Tuning the density of TaGaO4 (P2/c) by share of Ta replaced by Nb

Target: a density of 5.95 g/cm³ (within 0.10 g/cm³) for TaGaO4 (P2/c). The share of Ta replaced by Nb is varied and each setting is calculated with PBEsol in VASP. The entries for this crystal cover 0, 25, 50, 75 and 100 % and no other settings.

A first calculation at 25 % yields 7.62 g/cm³. Since the result exceeds the target and a single run cannot show the direction, 75 % is tried next. The result is 6.49 g/cm³. The last two results, joined by a straight line, point to about 99 %. At 100 %, the nearest setting, the result is 5.92 g/cm³. This value is close enough to 5.95 g/cm³, so no further runs are needed. Total: three runs.